A survey of crystals of space group Pm-3m that contain arsenic in pursuit of a target entropy at 298 K

One at a time, 9 crystals of space group Pm-3m that contain arsenic are examined with PBEsol in VASP to find a crystal whose entropy at 298 K comes to 41.84 J/(K·mol of atoms), within 0.50 J/(K·mol of atoms). Each candidate's volume per atom is known from earlier work of this kind and is shown in the following table.

| candidate | volume per atom (Å³) |
|---|---|
| LaSc3As4 | 22.337 |
| Sc4AsP3 | 18.570 |
| La4SbAs3 | 29.822 |
| Sc4As3P | 19.441 |
| Y4AsP3 | 22.431 |
| Y4BiAs3 | 25.460 |
| Y4As3P | 23.324 |
| La4AsP3 | 27.140 |
| Y4Bi3As | 28.752 |

Among crystals of space group Pm-3m that contain arsenic, previous calculations indicate that a larger volume per atom usually goes with a higher entropy at 298 K. This trend informs which candidate to examine next. The first calculation, for LaSc3As4, yields 33.31 J/(K·mol of atoms). Too low, then. Moving to a larger volume per atom leads to Y4Bi3As (28.752 Å³), for which the calculation returns 42.05 J/(K·mol of atoms). This crystal is therefore the one sought, and the search ends here.